This entry seeks, among 8 crystals of space group P4/mmm, one with a Young's modulus of 222 GPa, within 5 GPa. The Young's modulus is calculated for one candidate at a time with PET-OMat-S in UPET 0.3.1. From earlier calculations, the volume per atom of every candidate is already known:

```
candidate   volume per atom (Å³)
Ti2NiW                    14.874
Ba2VSbO6                  14.054
In2Co                     19.769
Fe2CoNi5                  10.994
Fe2CoPd5                  14.105
Ta5Mo3                    17.181
Fe2CoPt5                  14.325
Na4SrSe2I2                36.423
```

Within crystals of space group P4/mmm, earlier results link a larger volume per atom to a lower Young's modulus in most cases, which guides the choice of candidates. For Na4SrSe2I2, the first candidate, the calculation gives 16 GPa. With the result too low, Ti2NiW is chosen for its smaller volume per atom of 14.874 Å³. It returns 141 GPa. The value is below the target. A candidate with a smaller volume per atom, Fe2CoNi5 at 10.994 Å³, gives 243 GPa. From a linear estimate the target lies near a volume per atom of 11.793 Å³. Among the candidates left, Ba2VSbO6 at 14.054 Å³ is closest. It returns 223 GPa. This crystal matches the target of 222 GPa and is the one that was looked for. The search ends after four runs.